Problem: find the biaxial strain in the (001) plane for which the calculated maximum zone-centre phonon frequency without LO shift of AlInSbP (Pmm2) lies within 2.0 cm⁻¹ of 343.5 cm⁻¹. Method: PET-OMat-S, in UPET. Only the following settings are available for runs: -2, -1, 0, +1 and +2 %.

A first calculation at -1 % yields 360.8 cm⁻¹. Too high, but a single point says nothing about the slope. We therefore run at -2 %, which gives 369.2 cm⁻¹.

If the value changes linearly, the target lies at about +1.1 %. So we take +1 %, the nearest setting, and find 342.8 cm⁻¹. This result is close enough to the target of 343.5 cm⁻¹, and we stop here after three runs.

The table below lists every run described above, in the order in which it was carried out.

```
strain (%),"max. phonon at Γ, no LO shift (cm⁻¹)"
-1,360.8
-2,369.2
1,342.8
```